**Finding the isotropic strain that gives Se (P3_121) a target width of the top valence band**

Which isotropic strain brings the width of the top valence band of Se (P3_121) to 1.31 eV, within 0.01 eV? The answer is sought with r2SCAN in the unnamed code. Calculations are available only at the following settings: -1.42, 0, +0.51, +0.71 and +5.55 %.

The search begins at 0 %, with a result of 1.40 eV. The value is above the target, but the direction is not yet known, so we try +0.71 %. This gives 1.32 eV. With this value inside the tolerance, no further runs are needed.